One at a time, 12 crystals that contain gallium are examined with PBE in the unnamed plane-wave code to find a crystal whose effective electron mass comes to 0.42 mₑ, within 0.01 mₑ.

The table below lists the candidates together with their band gap, as obtained in earlier calculations.

| candidate | structure | band gap (eV) |
|---|---|---|
| AlGa2InO6 | R3 | 2.4 |
| Sc3Ga2InN6 | R3 | 1.8 |
| Al2GaIn3P6 | P1 | 1.3 |
| Al2GaInN4 | Cm | 1.8 |
| ScGaO3 | R32 | 3.7 |
| Al2GaInN4 | P-4m2 | 1.6 |
| AlGaAg2S4 | I-4 | 1.4 |
| Ga5InN6 | P3m1 | 0.7 |
| GaTlF4 | I-4m2 | 4.3 |
| Al4GaBN6 | Cm | 3.7 |
| Al2Ga3As4P | R3m | 0.7 |
| Ga3InP4 | R3m | 0.9 |

Previous results for crystals that contain gallium reveal that the band gap and the effective electron mass tend to rise together, those with a larger band gap mostly having a larger effective electron mass. This helps to narrow the search.

The first candidate is Al2GaInN4 (P-4m2), whose effective electron mass comes out as 0.19 mₑ. The result falls short of the target, and the search turns to a larger band gap. The choice is ScGaO3, at 3.7 eV, which yields 0.43 mₑ. This is the crystal the search was meant to find, and it took two runs to reach it.